This entry searches 8 crystals that contain sulfur for one with a Debye temperature of 279.2 K, within 8.0 K. Each candidate is calculated in turn with PBEsol in VASP. Here are the candidates together with their volume per atom, as found in earlier calculations.

| candidate | volume per atom (Å³) |
|---|---|
| Cd3HgS4 (Cm) | 25.00 |
| Ba2SrSO6 (Fm-3m) | 13.46 |
| Na2HgSnSe3S (Cm) | 26.71 |
| CaMgAlAgS4 (I-4) | 23.27 |
| TiSnS4 (I-4) | 25.26 |
| Zn3Te2S (P3m1) | 24.96 |
| Sc2GaInS6 (R3) | 20.32 |
| Hg2TeS (P-4m2) | 29.89 |

In earlier results for crystals that contain sulfur, the ones with a larger volume per atom mostly had a lower Debye temperature. This serves as a guide for the search.

First up is TiSnS4, with a result of 197.6 K.

To bring the value up, a crystal with a smaller volume per atom is needed. Sc2GaInS6, with a volume per atom of 20.32 Å³, gives 332.6 K.

The last two results, joined by a straight line, suggest a volume per atom of about 22.27 Å³. Next is therefore CaMgAlAgS4, at 23.27 Å³, the nearest remaining candidate, giving 237.3 K.

After three runs, the search ends without a match. The results so far and the rule that guided the search point to a volume per atom between 20.32 Å³ and 23.27 Å³, but none of the untried candidates falls in that range. The closest result was that of CaMgAlAgS4, at 237.3 K.